**Dependence of the density of Sn (diamond) on strain along [111] under uniaxial stress**

The strain along [111] under uniaxial stress required for the density of Sn (diamond) to reach 5.592 g/cm³, within a tolerance of 0.007 g/cm³, is located by a series of PBEsol runs in GPAW 26.7.0. Calculations were restricted to -1.5, 0, +1.5 and +3 %.

A value of 5.683 g/cm³ results from the initial calculation at 0 %. The value obtained so far was too high. Since stretching a crystal usually lowers its density, the search was moved to +1.5 %, where 5.641 g/cm³ was obtained. Linear estimation based on the last two runs gives a setting of about +3.3 %. The run at +3 %, the closest available, results in 5.593 g/cm³. With this value, the target of 5.592 g/cm³ is reached within the tolerance after three runs, and the search was stopped.